### Screening crystals of three elements for a target band gap

Here the candidates are 10 crystals of three elements, and the target is a band gap of 1.048 eV within 0.100 eV. We compute it with PBEsol+D3 in GPAW for one crystal at a time. The crystal structures had been relaxed with PBEsol before these calculations.

As a guide we use the mean atomic mass, known for all candidates and listed below.

| candidate | mean atomic mass (u) |
|---|---|
| K4CdP2 (R-3m) | 47 |
| SrMg2Tl (P4/mmm) | 85 |
| K4ZnP2 (R-3m) | 41 |
| SiSnSe4 (C2) | 77 |
| TeH2O3 (P1) | 30 |
| Ge2SnO6 (C2) | 40 |
| CaCuBi (half-Heusler) | 104 |
| AlB3Sb4 (P-43m) | 68 |
| AlIn3N4 (Pm-3m) | 53 |
| Cs2PbO3 (Cmc2_1) | 87 |

Among crystals of three elements, a higher mean atomic mass has so far mostly gone with a smaller band gap. This guides the choice of the next candidate.

For Ge2SnO6, the first crystal we calculate, the band gap is 2.599 eV. The value exceeds the target. Next is SiSnSe4, with a higher mean atomic mass, namely 77 u. The calculation gives 0.948 eV. This is the crystal that meets the target of 1.048 eV, so the search is complete.